Which share of N replaced by S gives GaInN2 (R3m) a lattice parameter c of 16.98 Å, allowing 0.05 Å? The answer comes from calculations with SevenNet-0+D3(BJ), run in SevenNet. Runs can only be done at 0, 7.14, 12.5 and 25 %. Nothing in between is available.

We start at 0 % and obtain 16.58 Å. Run 1 was at an end of the available range. The value was too low. The search continues on the one remaining side. Setting 12.5 % gives 17.11 Å. Joining the last two results by a straight line gives about 9.4 % for the target. At 7.14 %, the nearest setting, the result is 16.88 Å. Neither 7.14 % nor 12.5 %, adjacent among the available settings, gives a result within the tolerance, although their results enclose 16.98 Å. The closer of the two is 7.14 % with 16.88 Å. A linear estimate places the crossing at about 9.5 %.